## Which of the crystals that contain mercury has the wanted maximum zone-centre phonon frequency without LO shift

We look for a crystal with a maximum zone-centre phonon frequency without LO shift of 319.21 cm⁻¹ within 8.00 cm⁻¹ among 10 crystals that contain mercury. Each candidate gets its own Stillinger-Weber calculation in LAMMPS.

From earlier calculations we already know the bulk modulus of every candidate. The table collects these values.

```
candidate,structure,bulk modulus (GPa)
Zn5Hg2SeS6,R3m,81.4
Cd5Hg2TeS6,R3m,61.2
Cd2HgTe2Se,I-4m2,45.8
ZnHg2S3,P3m1,81.8
Zn3CdHgSe5,Imm2,59.9
CdHg2Te3,P3m1,42.4
Zn3HgSe2S2,Pmm2,76.1
HgS,P6_3mc,68.6
Cd3HgSe2S2,P3m1,58.8
Hg6Te3Se2S,P3m1,48.0
```

We let earlier results guide the choice: for crystals that contain mercury, the maximum zone-centre phonon frequency without LO shift is mostly higher where the bulk modulus is higher. A first calculation for Cd5Hg2TeS6 yields 371.74 cm⁻¹. We need a lower bulk modulus and take Cd3HgSe2S2, with 58.8 GPa. It returns 357.06 cm⁻¹. Fitting a straight line to the last two results places the target at a bulk modulus of about 52.6 GPa. Hg6Te3Se2S, at 48.0 GPa, is the closest of those left, and its result is 321.37 cm⁻¹. The result satisfies the target 319.21 cm⁻¹, so the search ends here. It takes three runs.